**Finding a crystal with a given shear modulus among crystals that contain lead**

We look for a crystal among 13 crystals that contain lead whose shear modulus is 111.5 GPa, to within 4.0 GPa. Candidates are calculated one by one with PBEsol in the unnamed plane-wave code. The formation energy of each candidate is known from earlier calculations and is listed below.

| candidate | formation energy (eV/atom) |
|---|---|
| GePb4 (R-3m) | 0.32 |
| Ba2Ti3PbO9 (P-3m1) | -2.94 |
| ZrAl2PbO6 (P4/mmm) | -2.58 |
| SnPb5Se2S4 (Cmmm) | -0.53 |
| FeCo2Pb (Heusler) | 0.35 |
| WPbSe4 (I4_1/a) | -0.17 |
| Ti2Pb2O5 (P4/mmm) | -2.11 |
| HfTiPb2O6 (P4/mmm) | -2.44 |
| MgPbAsP (I2_12_12_1) | -0.09 |
| CdPb3Te4 (Pm-3m) | -0.32 |
| Sn5PbTe6 (C2/m) | -0.30 |
| Sr3PbO4 (Pm-3m) | -2.38 |
| ZnCu2PbSe2S2 (Fmm2) | -0.34 |

The choice is guided by what earlier results show for crystals that contain lead: where the formation energy is higher, the shear modulus is mostly lower. The search begins with Ti2Pb2O5, and the result is 56.6 GPa. Too low. Moving to a lower formation energy, the search takes Ba2Ti3PbO9, at -2.94 eV/atom, which returns 109.3 GPa. This crystal is the one the search was for. It took two runs to find it.